Question: which biaxial strain in the (001) plane gives TiRh (P4/mmm) a density of 8.32 g/cm³, to within 0.01 g/cm³? Runs with CP2K at the PBE level settle it. The possible settings are 0, +1.2, +2.4 and +3.6 %, and no others.

Starting at +2.4 %, we obtain 8.24 g/cm³.

Because stretching a crystal usually lowers its density, a result that is too low points to 0 %. That run gives 8.32 g/cm³.

The target, 8.32 g/cm³, is met within tolerance, and the search ends.